At which pressure does the minimum direct gap of C4S3Cl4 (P-1) come to 2.17 eV, within a tolerance of 0.02 eV? To answer this, a series of TASK calculations was run in GPAW. The crystal structures used in these calculations had previously been relaxed with r2SCAN+D3(BJ). Calculations are available only at 0, 1.5, 3 and 4.5 GPa, so the answer can be given only in terms of these settings.

The search begins at 0 GPa, where the calculation yields 2.40 eV. With the first run at one end of the range producing a value that was too high, only settings lying on one side were left to examine. Of these, 1.5 GPa came next, and the result was 2.23 eV. The direction was right but the step was too small, so the search moves on to 3 GPa, where the result is 2.13 eV. At this point the search stops without success. The results for 1.5 GPa and 3 GPa enclose the target of 2.17 eV, yet these neighbouring settings both miss the tolerance. Of the two, 3 GPa comes closest with 2.13 eV, and a linear estimate between them puts the target at approximately 2.4 GPa.

For reference, the table that follows lists every run discussed so far, arranged in the sequence in which it was performed.

| pressure (GPa) | minimum direct gap (eV) |
|---|---|
| 0 | 2.40 |
| 1.5 | 2.23 |
| 3 | 2.13 |